The question is at which biaxial strain in the (100) plane the maximum atomic spin moment of LiNiP2O7 (C2) reaches 0.91 μB, within 0.01 μB. Calculations with PBEsol in SIESTA answer it. The structures used here come from an earlier relaxation with r2SCAN. The calculations cover only the settings -1.6, -0.8, 0, +0.8 and +1.6 %.

At +0.8 %, the first run gives 1.01 μB.

This is too high. One run does not show which way to go. So a second run is made at +1.6 %. It gives 1.06 μB.

A straight line through the last two points crosses the target at about −0.80 %. The run at −0.8 %, the nearest setting, gives 0.94 μB.

A straight line through the last two runs reaches the target at about −1.40 %. The nearest setting available is −1.6 %. It gives 0.91 μB.

With this, the target is reached. Four runs were needed in total.